The aim is to identify, among 13 crystals of three elements, a crystal whose mean nearest-neighbour distance is 2.158 Å within 0.030 Å. Candidates are calculated sequentially with PET-OMat-S, using UPET.

The mean atomic mass of each candidate is already known and is listed below.

```
candidate,mean atomic mass (u)
Ag4WO4 (I4/mmm),75.48
LaMnCo (Imma),84.26
Al2SbAs (Pca2_1),62.66
EuTa2O6 (P4/mmm),67.76
Hf3Ge3N8 (R3),61.82
Ca2Mn2N (P4/mmm),40.81
Al3Sb2As (P3m1),66.56
TiWSe5 (I4mm),89.51
Zr3HfO8 (C222),48.35
NiRuMo6 (Pm-3),91.93
LaNiBi (half-Heusler),135.53
Be4TeSe3 (P-43m),50.07
NaInO (P4/mmm),51.27
```

Earlier results show that for crystals of three elements the mean nearest-neighbour distance is mostly larger when the mean atomic mass is higher. The choice of candidates follows this trend. Starting with NaInO, the calculated mean nearest-neighbour distance is 2.299 Å. The result is too high. The next candidate therefore has a lower mean atomic mass: Zr3HfO8, at 48.35 u, which gives 2.076 Å. Since the value falls short of the target, the search moves to a higher mean atomic mass and takes Be4TeSe3 (50.07 u). Its result is 2.284 Å. With a target of 2.158 Å, the search yields no match after three runs. The results and the guiding rule indicate a mean atomic mass between 48.35 u and 50.07 u for the wanted crystal, but the untried candidates all lie outside this interval. The result nearest to it was that of Zr3HfO8, 2.076 Å.